Screening films that contain oxygen for a given ionisation energy

Search over 13 films that contain oxygen for an ionisation energy of 8.313 eV, to within 0.200 eV. Calculations: PBE in VASP, one crystal at a time. The candidates and their mean nearest-neighbour distances, known from earlier runs:

| candidate | crystal structure | film | mean nearest-neighbour distance (Å) |
|---|---|---|---|
| SnSiO4(001) | P2_1 | 9.4 Å | 1.702 |
| Ga2Ge2O7(001) | C2/c | 9.3 Å | 1.778 |
| SiO2(0001) | P3_121 | 7.4 Å | 1.592 |
| CsClO3(100) | Pmn2_1 | 9.8 Å | 1.843 |
| Si5S2O8(0001) | – | 9 Å, S at the surface | 1.667 |
| PbSbAsO6(11-20) | P312 | 10.4 Å | 1.928 |
| CaO(001) | rock salt | 9.7 Å | 2.368 |
| HfO2(100) | Pca2_1 | 7.9 Å | 2.001 |
| LaLu2YO6(11-20) | – | 8 Å, Y at the surface | 2.156 |
| MgAlGaO4(11-20) | R3m | 7.9 Å | 1.907 |
| ZnO(110) | – | 10 Å, Zn at the surface | 1.952 |
| Li2IrReO6(11-20) | R-3 | 5.1 Å | 1.869 |
| BaO2(001) | I4/mmm | 3.5 Å | 1.952 |

Past results for films that contain oxygen: where the mean nearest-neighbour distance is larger, the ionisation energy is mostly lower. Choosing candidates on that basis.

1. For MgAlGaO4(11-20), taken first, the calculated ionisation energy is 5.779 eV.
2. The value is too low, so the next pick has a smaller mean nearest-neighbour distance. Si5S2O8(0001), with 1.667 Å, gives 7.128 eV.
3. Result below target. Next candidate SiO2(0001), whose mean nearest-neighbour distance of 1.592 Å is smaller. It gives 8.424 eV.

Match found: this is the crystal that was looked for. Search closed.